**GaSe (R3m): finding the strain along [1-100] under uniaxial stress that gives a chosen band gap**

Which strain along [1-100] under uniaxial stress puts the band gap of GaSe (R3m) at 1.178 eV, within 0.010 eV? Calculations with r2SCAN+D3(BJ) in VASP settle it. Runs are only available at 0, +0.8, +1.6 and +2.4 %.

I started at 0 % and got 1.437 eV. The value from the first run, at the edge of the available settings, is too high. That leaves one direction only, and +0.8 % gives 1.357 eV. A linear estimate from the last two runs points to about +2.59 %, so I ran the nearest setting, +2.4 %: 1.179 eV. Close enough to 1.178 eV, so that ends the search after three runs.